Finding the pressure at which Ge2As2Te5 (P-3m1) reaches a target lattice parameter c

Which pressure gives Ge2As2Te5 (P-3m1) a lattice parameter c of 16.2311 Å, allowing 0.0100 Å? The answer comes from calculations with LDA, run in CP2K. Runs can only be done at 0, 0.5, 1 and 2 GPa. Nothing in between is available.

A first run at 0 GPa gives a value of 16.4000 Å.

The value so far is too high. Since pressure usually shortens the lattice parameters, the next run moves to 1 GPa, which gives 16.2347 Å. This lies within the tolerance, and the search ends.